## SiGe9 (R3m): adjusting biaxial strain in the (0001) plane to reach a chosen volume per atom

The question here is which biaxial strain in the (0001) plane gives SiGe9 (R3m) a volume per atom of 23.085 Å³, within 0.020 Å³. We calculate the volume per atom with SevenNet-0, using SevenNet 0.13.0. We can only run the calculations at -1.5, -1, -0.5 and 0 %.

The first run, at -0.5 %, gives 23.180 Å³. The current value is too high, and stretching a crystal usually gives it more volume. The next setting is therefore -1 %. It returns 23.077 Å³. Since the value is within the tolerance, the search ends.